At which pressure does the density of NbCrSiC (R3m) come to 6.33 g/cm³, within 0.01 g/cm³? Calculations with MACE-MPA-0, carried out in MACE 0.3.16, are used to answer this. Only the settings 0, 1.5, 3 and 4.5 GPa are available for the runs.

A first run is made at 0 GPa. It gives 6.17 g/cm³. With the value too low, the choice of the next setting follows from physics: pressure raises the density. The run at 3 GPa gives 6.28 g/cm³. A straight line through the last two runs reaches the target at about 4.4 GPa. The nearest available setting is 4.5 GPa, which gives 6.33 g/cm³. This lies within the tolerance of the target value, and no further runs are needed.

A complete list of the runs, given in the order in which they were performed, is provided in the table below.

```
pressure (GPa)	density (g/cm³)
0	6.17
3	6.28
4.5	6.33
```